The maximum gap near the Fermi level of point defects in crystals that contain germanium and the closest match to a target

Among 16 point defects in crystals that contain germanium, which one reaches a maximum gap near the Fermi level of 1.254 eV within 0.100 eV? PBEsol calculations in GPAW test one candidate at a time. Each candidate's distance to the site's neighbours, as found in earlier calculations, appears in the table below.

```
candidate  crystal structure                                                              defect  mean distance to neighbours (Å)
Si4Ge                   R-3m                                           B-doped, cell of 30 atoms                            2.098
GeC                   P6_3mc   B-doped, −2% biaxial strain in the (0001) plane, cell of 32 atoms                            1.749
Si5GeN8                   Pm                                           B-doped, cell of 28 atoms                            1.604
Si6GeC5                   R3                                           N-doped, cell of 48 atoms                            1.939
SiGe                      Cm                                                              10% Bi                            2.702
SiGe2                   C2/m                                                            8.33% Al                            2.443
GeAs                       –                                                     16.7% Al, sheet                            2.514
Zr3GeO8                I-42m                                           Y-doped, cell of 24 atoms                            2.303
SiGeO4                  Cmmm                        25% N, +1% biaxial strain in the (001) plane                            1.874
Si3Ge                  P-4m2                                          As-doped, cell of 32 atoms                            2.430
Ge2SeS                     –                                                     6.25% Al, sheet                            2.299
Si9Ge                    R3m                                          Sb-doped, cell of 40 atoms                            2.556
ZrHfGe2O8                I-4                                           F-doped, cell of 24 atoms                            2.078
Si7Ge5                    Cm                                                            4.76% Al                            2.439
GeTe                     R3m  As-doped, +1% biaxial strain in the (0001) plane, cell of 32 atoms                            2.798
Si3Ge2                  C2/m                                          Ga-doped, cell of 30 atoms                            2.415
```

The search is guided by a trend seen in earlier results for point defects in crystals that contain germanium: where the distance to the site's neighbours is larger, the maximum gap near the Fermi level is mostly smaller.

1. Starting with Si7Ge5 with 4.76% Al, the result is 0.372 eV.
2. Since the value lies below the target, Ge2SeS with 6.25% Al is chosen next for its smaller distance to the site's neighbours of 2.299 Å. It yields 0.357 eV.
3. The result for Ge2SeS with 6.25% Al moved away from the target, against the rule of thumb, so the distance to the site's neighbours is not all that counts. To raise the result, a crystal with a smaller distance to the site's neighbours is taken: B-doped Si4Ge (2.098 Å). Its result is 0.357 eV.
4. The result is too low. A crystal with a smaller distance to the site's neighbours follows, SiGeO4 with 25% N at 1.874 Å, and gives 1.242 eV.

This is the crystal that was looked for, and the search stops here.